The task is to identify, among 12 crystals of three elements, one with a density of 6.33 g/cm³ within 0.30 g/cm³. Calculations with LDA in VASP are carried out for one candidate at a time. Each candidate's mean atomic mass, known beforehand, is given in the following table.

| candidate | structure | mean atomic mass (u) |
|---|---|---|
| ZnGeN2 | P-6m2 | 42 |
| Ta2NbAl9 | C2/m | 58 |
| Li3OF | Pm-3m | 11 |
| Pt2MoSi3 | Pmc2_1 | 95 |
| Ti2SeS | Pmm2 | 52 |
| FeHS2 | Pnnm | 30 |
| NiPdGe2 | Pmc2_1 | 78 |
| LiGaO2 | P6_3/mmc | 27 |
| B6Sb5N | P3m1 | 57 |
| TiZnNi2 | Heusler | 58 |
| Au4WO4 | I4/mmm | 115 |
| Zn4PbSe5 | Imm2 | 86 |

Within crystals of three elements, earlier results suggest that the density is mostly higher where the mean atomic mass is higher. The candidates are chosen with this in mind.

The first candidate is Ti2SeS, whose density comes out as 5.69 g/cm³.

The result lies below the target. Accordingly, Ta2NbAl9 was selected, whose mean atomic mass of 58 u is higher. Its calculation yielded 6.30 g/cm³.

This crystal meets the requirement, and the search is accordingly closed.